**Searching crystals of space group Pm that contain nitrogen for a target density**

I searched 12 crystals of space group Pm that contain nitrogen for a density of 11.5 g/cm³, allowing 0.3 g/cm³ either way, calculating one candidate at a time with r2SCAN in VASP. The mean atomic mass of each candidate was already known. I list it below.

```
candidate   mean atomic mass (u)
TiTaWN3                    75.78
YScAlN3                    33.81
In3BN4                     51.41
Ga3In2B3N8                 36.46
Zr3Hf3C2N4                 74.10
NbW2CN2                    83.44
Y2ScIn5N8                  56.81
Ta2VCN2                    75.48
Si2GeN4                    26.40
AlInB2N4                   27.43
TiTa2CN2                   74.97
ZnGa2SnN4                  47.45
```

For crystals of space group Pm that contain nitrogen, the earlier data suggest a pattern: the mean atomic mass and the density mostly rise together. So when I needed a higher density, I looked at candidates with a higher mean atomic mass. I calculated Zr3Hf3C2N4 first. The result was 10.2 g/cm³. That is too low, so I moved to a crystal with a higher mean atomic mass: NbW2CN2, at 83.44 u. It gave 12.4 g/cm³. A linear estimate from the last two results points to a mean atomic mass of about 79.62 u. Among those left, TiTaWN3 with 75.78 u comes closest, and its result was 12.3 g/cm³. Since the result was too high, the next candidate needed a lower mean atomic mass. I chose TiTa2CN2, with 74.97 u, and got 11.0 g/cm³. The value lies below the target, so I went on to Ta2VCN2, whose mean atomic mass is higher (75.48 u). It gave 11.5 g/cm³. That matches the target of 11.5 g/cm³ within the tolerance, which makes this crystal the one sought. The search took five runs.